We looked for the thickness of a film with (110) faces at which the band gap of MgTe (rock salt) comes to 0.561 eV, allowing a tolerance of 0.050 eV. Each run used PBEsol in VASP. Bear in mind that we can only look at 4.2, 8.4, 12.5 and 16.7 Å, since those are the settings for which runs can be done here.

The first run, at 16.7 Å, gives 0.405 eV.

The first run sat at one end of the available settings and its value came out too low. That leaves only the settings on one side, so the next run uses 8.4 Å, which gives 0.870 eV.

Because the target lies between what 8.4 Å and 16.7 Å gave, we chose 12.5 Å, which sits between the two, and got 0.537 eV.

The search is finished: the result lies within the tolerance, reached in three runs.